My question here is simple: what strain along [001] under uniaxial stress brings the transverse strain of CuAu3Sn4 (P2/m) to 0.5 %, give or take 0.1 %? To find out, I ran PET-OMat-S calculations in UPET 0.3.1. Only the following settings could be computed: -3, -1.5, +1.5 and +3 %.

The first calculation, at +3 %, comes out at -1.0 %. So far the value was too low. It is well established that a crystal that is stretched in one direction usually shrinks across it, so the next setting to try was -1.5 %, and it gave 0.5 %. This is within the tolerance, so the search is over.